The biaxial strain in the (10-10) plane at which TaGe2 (P6_222) has the wanted density

Goal: find the biaxial strain in the (10-10) plane at which TaGe2 (P6_222) has a density of 11.238 g/cm³ (±0.040 g/cm³). All runs used PBE in GPAW. Runs are only available at -4.5, -3, -1.5 and 0 %.

I started at 0 % and got 11.011 g/cm³.

Stretching a crystal usually lowers its density. With the current value too low, that points to −3 %, and the run there gives 11.496 g/cm³.

The last two runs, joined by a straight line, put the target near −1.4 %. The closest available, −1.5 %, gives 11.256 g/cm³.

Close enough to 11.238 g/cm³, so that ends the search after three runs.